A worked search: Young's modulus across elemental crystals

The task is to find which of 14 elemental crystals has a Young's modulus of 98.30 GPa, within 10.00 GPa. We shall calculate the Young's modulus with PET-MAD-S 1.6 in UPET 0.3.1, taking one candidate after another. From earlier calculations we already know the mean nearest-neighbour distance of each candidate:

| candidate | structure | mean nearest-neighbour distance (Å) |
|---|---|---|
| Bi | Pm-3m | 3.2540 |
| Mg | fcc | 3.1879 |
| Ag | fcc | 2.9121 |
| Sn | diamond | 2.8496 |
| Si | R-3 | 2.3546 |
| Ga | fcc | 2.9320 |
| Sr | bcc | 4.1679 |
| Hf | fcc | 3.1677 |
| Sn | P6_3/mmc | 2.8459 |
| Si | P6_3/mmc | 2.3564 |
| Ge | R-3 | 2.4676 |
| Fe | hcp | 2.3820 |
| Te | P4/mmm | 3.1866 |
| Rh | fcc | 2.6892 |

In earlier results for elemental crystals, the mean nearest-neighbour distance and the Young's modulus mostly move in opposite directions, with a larger mean nearest-neighbour distance going with a lower Young's modulus. This tells us which candidate to pick.

We begin with Mg, which gives a Young's modulus of 41.67 GPa.

That is too low, so we pick a crystal with a smaller mean nearest-neighbour distance: Ga, whose mean nearest-neighbour distance is 2.9320 Å. It gives 4.13 GPa.

Against the rule of thumb, Ga takes us further from the target. This shows that mean nearest-neighbour distance is not the only thing that matters, but we continue. Since the value is too low, we look for a smaller mean nearest-neighbour distance. Ge has 2.4676 Å, and its result is 102.70 GPa.

That falls within the tolerance, so the search among the crystals is complete.